For RuMoSi (half-Heusler), the aim is a surface energy of 2.283 J/m², within 0.004 J/m², and the quantity to be varied is the thickness of a film with (110) faces. The calculations were carried out at the PET-OMat-S level in UPET 0.3.1. Calculations are, however, available only at 4.1, 6.1, 8.1 and 10.2 Å, so the answer must be drawn from these settings alone.

The first run, at 10.2 Å, gives 2.294 J/m². 8.1 Å is taken next, because the first run, made at the outermost setting, returned a value that was too high and so left only one direction open. The value at 8.1 Å is 2.291 J/m². Continuing in the same direction to 6.1 Å, one obtains 2.282 J/m². The target of 2.283 J/m² is thereby met to within the tolerance, and the search stops here.